# Which of the crystals of space group R3m that contain nitrogen has the wanted density of states near the Fermi level

The task is to pick from 14 crystals of space group R3m that contain nitrogen the one whose density of states near the Fermi level is 0.315 states/eV per atom, to within 0.020 states/eV per atom. Each candidate in turn is calculated with r2SCAN, using VASP 6.6.1. We already know the volumes per atom from earlier calculations. They are:

```json
[
  {"candidate": "ZrNbCN", "volume per atom (Å³)": 11.7},
  {"candidate": "In4Sb2PN", "volume per atom (Å³)": 27.5},
  {"candidate": "TaNb3VN5", "volume per atom (Å³)": 10.3},
  {"candidate": "Ti2Nb2VN5", "volume per atom (Å³)": 9.9},
  {"candidate": "In2SbN", "volume per atom (Å³)": 24.1},
  {"candidate": "ZrMoCN", "volume per atom (Å³)": 11.3},
  {"candidate": "Ga2PN", "volume per atom (Å³)": 15.7},
  {"candidate": "HfNb4C2N3", "volume per atom (Å³)": 11.2},
  {"candidate": "Al4Sb2PN", "volume per atom (Å³)": 22.0},
  {"candidate": "Ga4As2PN", "volume per atom (Å³)": 19.2},
  {"candidate": "ZrTi2Ta2N5", "volume per atom (Å³)": 10.5},
  {"candidate": "HfTaCN", "volume per atom (Å³)": 11.4},
  {"candidate": "In4SbP2N", "volume per atom (Å³)": 25.1},
  {"candidate": "Ga4Sb2PN", "volume per atom (Å³)": 22.1}
]
```

In crystals of space group R3m that contain nitrogen, a larger volume per atom tends to come with a lower density of states near the Fermi level. Earlier results show this, and it steers the next pick. We start with Ga4Sb2PN, which gives 0.124 states/eV per atom. Since the value is too low, the next candidate has a smaller volume per atom. That is Ga2PN, with 15.7 Å³. Its result is 0.053 states/eV per atom. With Ga2PN, the value moved away from the target. So the volume per atom does not settle the result by itself. We keep searching. Since the value is too low, the next candidate has a smaller volume per atom. That is Ti2Nb2VN5, with 9.9 Å³. Its result is 0.480 states/eV per atom. Assuming a straight line through the last two results, the target lies at a volume per atom of about 12.1 Å³. We pick ZrNbCN, whose volume per atom of 11.7 Å³ is closest, and get 0.327 states/eV per atom. This crystal fits. No further candidate is needed.